## Finding the strain along [1-100] under uniaxial stress that gives NbS (NiAs type) the wanted density

To find out which strain along [1-100] under uniaxial stress brought the density of NbS (NiAs type) to 6.62 g/cm³ (within 0.01 g/cm³), I did a series of calculations in GPAW 26.7.0 with r2SCAN. I was limited to runs at -3, -1.5, 0, +1.5 and +3 %, so no intermediate settings were tried.

Starting at 0 %, I got 6.66 g/cm³.

Since stretching a crystal usually lowers its density and the current value was too high, the next run went to +3 %. That run gave 6.59 g/cm³.

Drawing a straight line through the last two results put the target at roughly +1.7 %, so I ran the closest available setting, +1.5 %. It gave 6.62 g/cm³.

That matched the target of 6.62 g/cm³ within the tolerance, so I stopped.